For AlGaIn2O6 (R3) I look for the pressure that brings the volume per atom to 10.55 Å³, give or take 0.02 Å³, using PBEsol in VASP. Runs are possible at 0, 2, 4, 6 and 8 GPa only, so I have to work with those points.

Starting point: 0 GPa, giving 10.87 Å³. The last result is too high, and pressure lowers the volume per atom. I therefore chose 2 GPa as the next setting. Result: 10.76 Å³. A straight line through the last two runs reaches the target at about 5.8 GPa. The nearest available setting is 6 GPa, which gives 10.56 Å³. Close enough to 10.55 Å³. I stop the search after three runs.